## Tuning the minimum direct gap of Mg2ZnCdO4 (P4mm) by thickness of a film with (110) faces

At what thickness of a film with (110) faces is the minimum direct gap of Mg2ZnCdO4 (P4mm) equal to 1.82 eV, within 0.01 eV? PBEsol calculations in VASP give the answer. The search is limited to 4.4, 6.6, 8.8 and 11 Å, as runs at other settings are not possible.

A run at 6.6 Å yields 1.90 eV.

That is too high, and one run does not show which way to go. A second run at 4.4 Å gives 1.97 eV.

That step made things worse. At 8.8 Å, on the opposite side, the result is 1.81 eV.

That result is close enough to 1.82 eV. The search stops after three runs.